### The volume per atom at which GaN (zinc blende) reaches a chosen band gap

We look for the volume per atom that brings the band gap of GaN (zinc blende) to 1.56 eV, allowing a deviation of 0.04 eV. Each run uses BLYP+D3(BJ) in VASP 6.6.1. Only the settings 10.757, 11.215, 11.673, 11.902 and 12.131 Å³ are available for the runs, so the answer has to be one of these.

A first run is made at 12.131 Å³, and it gives 1.42 eV. Next comes 11.673 Å³, which gives 1.68 eV. It is chosen because the first run, made at the extreme setting, gave a value that was too low, so only settings on the opposite side are left to try. A linear estimate based on the last two runs gives about 11.88 Å³. Running at the nearest setting, 11.902 Å³, yields 1.55 eV. The search is therefore complete after three runs, with the result within the tolerance.